# Target band gap for Sn4Te2SeS (Pm): a search over biaxial strain in the (001) plane

The aim is to find the biaxial strain in the (001) plane at which Sn4Te2SeS (Pm) has a band gap of 0.882 eV, to within 0.004 eV. I use G0W0@PBE in VASP. All calculations start from structures relaxed with r2SCAN. I can run calculations only at the following settings: -0.8, 0, +0.8 and +1.6 %.

Starting at 0 %, I get 0.965 eV. The value is above the target. To find the direction, I run a second point at -0.8 %, which gives 0.967 eV.

The last step went the wrong way, so I try +0.8 %, on the other side. It gives 0.926 eV. The last step went the right way but not far enough, so I go on to +1.6 %. It gives 0.882 eV. +1.6 % gives 0.882 eV, which is close enough to 0.882 eV. That completes the search in four runs.